The question is which biaxial strain in the (111) plane brings the density of NbRh3 (Cu3Au type) to 12.210 g/cm³ within 0.030 g/cm³. It is answered by runs with HISS in the unnamed plane-wave code. Results can be obtained at -3, -2, -1 and 0 % only.

The search starts at 0 %. The result is 11.836 g/cm³. So far the value is too low. It is known that stretching a crystal usually lowers its density. This points to -1 % as the next setting. The result is 12.013 g/cm³. By a straight line through the last two results, the target lies at about -2.1 %. The nearest setting available is -2 %. There the result is 12.195 g/cm³. The run at -2 % gives 12.195 g/cm³, which meets the target. The search took three runs.